## Selecting from crystals of four elements by minimum direct gap

The aim is to find, among 11 crystals of four elements, one with a minimum direct gap of 0.21 eV (tolerance 0.05 eV). Each candidate is calculated in turn with PBE in GPAW 26.7.0. All crystal structures had been relaxed with r2SCAN+D3(BJ) before these calculations.

Candidates and their mean atomic mass, known beforehand:

| candidate | mean atomic mass (u) |
|---|---|
| Zr2Sn2SeS7 (P3m1) | 60.27 |
| BiSbTe2Se (P2_1/m) | 132.98 |
| Ga2In6Te3Se5 (Pm) | 100.38 |
| W2Mo2SeS7 (Pm) | 71.91 |
| Mo4Te3SeS4 (Pm) | 81.15 |
| ZrPtSe2S2 (Pm) | 84.73 |
| GeSnSe3S (P3m1) | 76.72 |
| HfPtSe2S2 (P3m1) | 99.27 |
| SiSnSe3S (P3m1) | 69.29 |
| WMo3Se2S6 (Cm) | 68.50 |
| Ga8Te4Se3S (P3m1) | 83.57 |

Earlier results show that, for crystals of four elements, the minimum direct gap is mostly smaller when the mean atomic mass is higher. This guides which candidate comes next.

For Mo4Te3SeS4, the first candidate, the result is 1.08 eV. Too high. Next is BiSbTe2Se, with the higher mean atomic mass of 132.98 u, giving 0.15 eV. Below the target, hence Ga2In6Te3Se5 next, whose mean atomic mass of 100.38 u is lower. Result: 0.23 eV. That matches 0.21 eV within tolerance, and this crystal is the one looked for, found after three runs.